Among 13 crystals that contain oxygen, a crystal with a mean nearest-neighbour distance of 1.9912 Å, within 0.0200 Å, was sought. Candidates were calculated one after another with PET-OMat-S+D3(BJ) in UPET. The known values of mean atomic mass for the candidates were:

| candidate | structure | mean atomic mass (u) |
|---|---|---|
| VPO5 | C2/c | 23.1 |
| Li2TiO3 | C2/c | 18.3 |
| Li2HfWO6 | R3 | 47.2 |
| WMoO4 | P-6m2 | 57.3 |
| BaTi2PbO6 | Pm | 53.6 |
| HfTiO4 | Pmma | 48.4 |
| BeMoO4 | F-43m | 28.2 |
| GeO2 | P6_322 | 34.9 |
| Hf3VO8 | Cm | 59.5 |
| ZrHf3O8 | P-4m2 | 62.9 |
| Li3VO4 | Pmn2_1 | 17.0 |
| Zr3HfO8 | P-4m2 | 48.3 |
| GaInCu2O4 | P-3m1 | 47.0 |

Earlier results for crystals that contain oxygen had shown that those with a higher mean atomic mass mostly had a larger mean nearest-neighbour distance. This guided the choice of candidates.

Calculation began with ZrHf3O8, whose mean nearest-neighbour distance came out at 2.0632 Å. The value lay above the target. WMoO4, with a lower mean atomic mass of 57.3 u, was calculated next and gave 2.0559 Å. Since the value was above the target, the search moved to a lower mean atomic mass with HfTiO4, at 48.4 u, which gave 1.9889 Å. This crystal was the one sought, and no further candidates were examined.